Setting the volume per atom of Ga4TeSeS2 (P3m1) through the strain along [1-100] under uniaxial stress

The aim is to find the strain along [1-100] under uniaxial stress at which Ga4TeSeS2 (P3m1) has a volume per atom of 24.177 Å³, to within 0.020 Å³. Calculations use PBE+D3(BJ) in GPAW. Runs are possible only at -2, -1, 0, +1 and +2 %.

The first run, at 0 %, gives 24.289 Å³.

The last result is too high, and stretching a crystal usually gives it more volume. The next setting is −2 %. It yields 24.052 Å³.

A straight line through the last two runs reaches the target at about −0.9 %. The nearest available setting is −1 %. It gives 24.166 Å³.

The target is met within the tolerance, and the search is complete.